At which thickness of a film with (001) faces does the band gap of CO2 (P4_12_12) come to 5.571 eV, within 0.020 eV? Calculations with PBE in the unnamed code are used to answer this. Calculations are available only at the following settings: 4.2, 7.1, 9.9 and 12.7 Å.

At 7.1 Å, the first run yields 5.457 eV. The value is too low. As a single run gives no direction, a second is made at 12.7 Å, giving 5.611 eV. The target is enclosed by the runs at 7.1 Å and 12.7 Å, so the search moves to 9.9 Å. This gives 5.568 eV. The result agrees with the target of 5.571 eV within the tolerance, so the search stops here.